# Which pressure gives the wanted volume per atom for MgO (rock salt)

Target: a volume per atom of 8.73 Å³ for MgO (rock salt), within 0.03 Å³. The setting to vary is the pressure. All runs use PBEsol in VASP. The search is limited to 0, 3, 6 and 12 GPa. Runs cannot be made at any other setting.

A first calculation at 0 GPa gives 9.33 Å³.
The value so far is too high. It is known that pressure lowers the volume per atom. The next setting is therefore 6 GPa. It gives 9.01 Å³.
The last two runs define a straight line. It meets the target near 11.2 GPa. The run is made at 12 GPa, the nearest setting, and gives 8.74 Å³.
This lies within the tolerance. The search took three runs.

This table repeats each run described above. The rows keep the original order.

| pressure (GPa) | volume per atom (Å³) |
|---|---|
| 0 | 9.33 |
| 6 | 9.01 |
| 12 | 8.74 |